At which share of Si replaced by Ge does the formation energy of Pd3PtSi4 (Cmc2_1) reach -0.5013 eV/atom, within 0.0040 eV/atom? Calculations with r2SCAN in GPAW answer this. Only the values 0, 25, 50, 87.5 and 100 % can be sampled in the calculations.

The starting point is 100 %. It gives -0.4513 eV/atom. Run one used the outermost setting, and the value came out too high. The remaining settings are all on one side. The search moved to 87.5 %. This run gave -0.4612 eV/atom. From a straight line through the last two points, the target lies at about 37 %. The run at 25 % gives -0.5129 eV/atom. A straight line through the last two runs reaches the target at about 39 %. The nearest available setting is 50 %, which gives -0.4913 eV/atom. We found no setting that fits. 25 % and 50 % are neighbouring settings, and their results bracket the target of -0.5013 eV/atom. Both fall outside the tolerance. 50 % gives the closest value, -0.4913 eV/atom. A straight line between the two results meets the target at about 38 %.